The aim is the biaxial strain in the (001) plane that brings the in-plane stress of Ni2SiGe (Pmc2_1) to -4.7 GPa, within 0.4 GPa. Calculations with MACE-MPA-0 in MACE 0.3.16 answer this. Computations were restricted to -2.4, -1.2, +1.2 and +2.4 %.

At +1.2 %, the first run yields 2.1 GPa.

The result is too high. It is known that more stretching needs more tensile stress, which points to -1.2 %. The run at -1.2 % gives -2.2 GPa.

A linear estimate from the last two runs puts the target at about -2.6 %. The nearest setting available is -2.4 %, which gives -4.6 GPa.

This is within tolerance of the target, and the search ends.